Share of Pt replaced by Ni and the bulk modulus of Pt (fcc)

This part of the data set records a search for the share of Pt replaced by Ni that brings the bulk modulus of Pt (fcc) to 250.6 GPa, to within 3.0 GPa, using calculations with PBEsol in VASP. The settings available for runs are 0, 25, 50, 75 and 100 %, and each run uses exactly one of them.

The search begins at 100 %, where the result is 228.3 GPa.
The search began at one end of the settings, where the result turned out too low. Only one direction was left open after that, and the following run, at 75 %, gave 236.2 GPa.
A linear estimate from the last two runs places the target near 29 %, so the next run is made at the nearest available setting, 25 %. It yields 272.0 GPa.
According to a linear estimate based on the last two runs, the target is reached at about 55 %. The nearest available setting is 50 %, where the result is 250.1 GPa.
This is within the tolerance of the target, so the search ended here after four runs.

For reference, the following table gives each of these runs in the sequence in which they were performed.

| share replaced (%) | bulk modulus (GPa) |
|---|---|
| 100 | 228.3 |
| 75 | 236.2 |
| 25 | 272.0 |
| 50 | 250.1 |